For YCuSe2 (P2_1/c), I searched for the biaxial strain in the (100) plane that gives a mean nearest-neighbour distance of 2.4987 Å, within 0.0010 Å. The runs used PBEsol in GPAW. Any run would have to use one of -3, -1.5, 0, +1.5 and +3 %.

Starting at 0 %, I got 2.5155 Å. The current value is too high. The relevant fact here is that stretching a crystal usually moves its atoms apart. Following it, the next setting is −1.5 %. That run gives 2.5073 Å.

Drawing a straight line through the last two points puts the target near −3.1 %. The nearest setting I can use is −3 %. It gives 2.4986 Å. That is within the tolerance, so the search stops here.